Reaching a target strain normal to the plane in LaYAl2O6 (R32) by varying the biaxial strain in the (0001) plane

This study searches for the biaxial strain in the (0001) plane that brings the strain normal to the plane of LaYAl2O6 (R32) to −1.0 %, to within 0.1 %, using PBE calculations in VASP 6.6.1. Runs can be performed at -2, -1, +1 and +2 %, and at no settings in between.

At +1 %, the first calculation gives a value of −0.5 %. At this point the result is too high. It is known that a crystal that is stretched in a plane usually gets thinner across it. This points the search toward +2 %, where the value is −0.9 %. That value is close enough to the target of −1.0 %, and no further runs are needed.